### Pressure required for a target volume per atom in Si3Ge (R3m)

Si3Ge (R3m): the pressure is sought at which the volume per atom equals 20.57 Å³ within 0.02 Å³. Runs use Tersoff in LAMMPS. The available settings are limited to 0, 0.5, 1 and 1.5 GPa.

The first run, at 0.5 GPa, gives 20.53 Å³. The value is too low. Since pressure lowers the volume per atom, the next setting is 0 GPa, which gives 20.64 Å³. Result: no suitable setting. The target, 20.57 Å³, is bracketed by 0 GPa and 0.5 GPa, which are adjacent among the available settings. Neither is within tolerance. The nearest value, 20.53 Å³, comes from 0.5 GPa. Interpolating linearly gives about 0.32 GPa.